Target band gap of TiO2 (Pnma): scan over strain along [010] under uniaxial stress

This search looked for the strain along [010] under uniaxial stress at which TiO2 (Pnma) had a band gap of 2.630 eV, within 0.008 eV. All runs used PBEsol in the unnamed code. The available settings were -1.5, 0, +1.5 and +3 %, and no runs were made at other values.

Starting at 0 %, the calculation returned 2.567 eV. This came out too low, but one run alone did not show the direction, so a second run followed at +1.5 %, giving 2.511 eV. A straight line through the last two runs reached the target at about -1.7 %. The nearest available setting was -1.5 %, which gave 2.628 eV. This was within the tolerance, and the search ended there.